Here the search runs over 13 sheets that contain tellurium: the aim is a minimum direct gap of 0.894 eV, within 0.050 eV, and each candidate is calculated on its own with PBE+D3(BJ) in GPAW. For each candidate, the mean nearest-neighbour distance has already been calculated. Those values are as follows.

| candidate | form | mean nearest-neighbour distance (Å) |
|---|---|---|
| In2TeSe | turned 180°, Se over In | 2.75 |
| GaInTe2 | turned 180°, Te over In | 2.69 |
| Bi2Te2Se | 3 layers | 3.05 |
| GaTeCl | 2 layers | 2.37 |
| Bi4Te3Se3 | 2 layers | 2.96 |
| Sb2As2Te5Se | 2 layers | 2.85 |
| PtTe2 | single layer | 2.69 |
| AlGaIn2Te2Se2 | 2 layers | 2.58 |
| Ga2Te2ICl | 3 layers | 2.48 |
| Bi2SbAsTe5Se | single layer | 2.94 |
| ZrTeSe | 3 layers | 2.75 |
| SbAsTe2Se | 2 layers | 2.88 |
| Sb2Te2Se | turned 180°, Se over Sb | 2.94 |

Previous results for sheets that contain tellurium suggest a useful rule: where the mean nearest-neighbour distance is larger, the minimum direct gap is mostly smaller. The search makes use of this.

We start with SbAsTe2Se, which gives 0.627 eV. Since the value is below the target, a crystal with a smaller mean nearest-neighbour distance comes next. In2TeSe, whose mean nearest-neighbour distance is 2.75 Å, yields 0.908 eV. That settles it: this is the crystal that meets the target of 0.894 eV.